Using PBEsol in VASP, I look for the biaxial strain in the (0001) plane at which the mean nearest-neighbour distance of Mg2ZnCdO4 (P3m1) equals 1.989 Å, within 0.001 Å. I can only run the calculations at -1.2, 0, +1.2 and +2.4 %, so the answer must be picked from these settings.

At 0 %, the first result is 1.994 Å.

With the value too high, I look at what we know: stretching a crystal usually moves its atoms apart. This points me to -1.2 %, and that run gives 1.989 Å.

This is within the tolerance of the target, so I stop here after two runs.